Among 13 crystals of three elements, one with an effective hole mass of 0.5 mₑ within 0.1 mₑ is searched for. Each candidate is calculated in turn with BLYP using SIESTA 5.4.2. Prior to these calculations, the structures had been relaxed with PBEsol.

For each candidate, the band gap from previous calculations is shown in the table below.

| candidate | structure | band gap (eV) |
|---|---|---|
| ZrHfO4 | Pc | 4.0 |
| ZrSiC2 | P6_3mc | 0.9 |
| Hf3Ge3N8 | R3 | 1.3 |
| Zn3Cd5S8 | Cm | 1.6 |
| Hf3TiO8 | Pmm2 | 2.7 |
| ScTaO4 | P-4m2 | 2.5 |
| GaAlSb2 | P-4m2 | 0.5 |
| HfSnO4 | P-4m2 | 1.9 |
| Zn5Cd3S8 | Cm | 1.8 |
| Mg2GeO4 | P-3m1 | 3.6 |
| GaAlP2 | P-4m2 | 1.7 |
| CdPb6Se7 | R-3m | 0.5 |
| GaAlAs2 | P-4m2 | 1.1 |

Earlier results for crystals of three elements show that those with a larger band gap mostly have a larger effective hole mass. This is used to guide the choice of candidates. First, GaAlP2 is calculated. Its effective hole mass is 0.3 mₑ. Since the value is too low, HfSnO4 is calculated next for its larger band gap of 1.9 eV. The result is 1.8 mₑ. This is too high, so a crystal with a smaller band gap is taken next: Zn5Cd3S8, with 1.8 eV. It gives 0.4 mₑ. This crystal is therefore the one that was sought, and the search ends.